For Zn2GeSnO6 (R3), the pressure is sought at which the lattice parameter c comes to 13.90 Å, with a tolerance of 0.03 Å. Each run is a PET-MAD-S 1.6 calculation in UPET 0.3.1. Calculations are available only at 0, 4, 8, 12 and 16 GPa.

The search starts at 4 GPa, where the result is 13.72 Å. So far the value is too low. It is known that pressure usually shortens the lattice parameters. The next run accordingly used 0 GPa and obtained 13.88 Å. This satisfies the tolerance around the target 13.90 Å, and the search concludes after two runs.